# A search through crystals of four elements for a given formation energy

We search 10 crystals of four elements for a formation energy of −0.771 eV/atom, within 0.100 eV/atom. Each candidate needs its own calculation. These use r2SCAN in VASP. For each candidate, the mean nearest-neighbour distance is already known from previous calculations. The table collects them.

```
candidate          mean nearest-neighbour distance (Å)
ZnSiSbAs (Pc)                                    2.445
SiGePbO6 (P2)                                    1.702
WSiC2O8 (Pm)                                     1.474
Ge4TeSeS2 (C2/m)                                 2.724
Hf2SiGeO8 (P2/c)                                 1.751
Ba2TaBiO6 (Fm-3m)                                2.234
MgZnW2N4 (Imm2)                                  2.133
ZnAl2GeN4 (Pm)                                   1.868
YScGa2N4 (Cm)                                    2.103
Zn4TeSe2S (Pmm2)                                 2.422
```

We know something about crystals of four elements from earlier results. Their mean nearest-neighbour distance and formation energy mostly rise together. So a candidate with a larger mean nearest-neighbour distance likely has a higher formation energy.

Hf2SiGeO8 is calculated first. Its formation energy is −3.198 eV/atom. This is too low. So we pick a crystal with a larger mean nearest-neighbour distance: Ge4TeSeS2, with 2.724 Å. It gives −0.079 eV/atom. A linear estimate from the last two results points to a mean nearest-neighbour distance near 2.508 Å. The closest remaining candidate is ZnSiSbAs (2.445 Å). The result is −0.123 eV/atom. The result is above the target. The next candidate should have a smaller mean nearest-neighbour distance. We take Ba2TaBiO6, whose mean nearest-neighbour distance is 2.234 Å. It gives −2.803 eV/atom. By a straight line through the last two results, we need a mean nearest-neighbour distance of about 2.394 Å. Zn4TeSe2S has 2.422 Å, the nearest value left. Its result is −0.785 eV/atom. This crystal meets the tolerance. The search ends after five runs.